The question addressed here is what biaxial strain in the (0001) plane gives SiC2 (P3m1) a mean nearest-neighbour distance of 1.7047 Å, within 0.0010 Å. It is answered by a sequence of CHGNet 0.3.0 calculations in the chgnet package. Calculations are available only at the following settings: -3.6, -2.4, -1.2 and 0 %.

Starting at −3.6 %, the value obtained is 1.6866 Å.
So far the result is too low. It is known that stretching a crystal usually moves its atoms apart. The search therefore moves to −1.2 %, which yields 1.7047 Å.
This lies within the tolerance around the target of 1.7047 Å, and the search ends after two runs.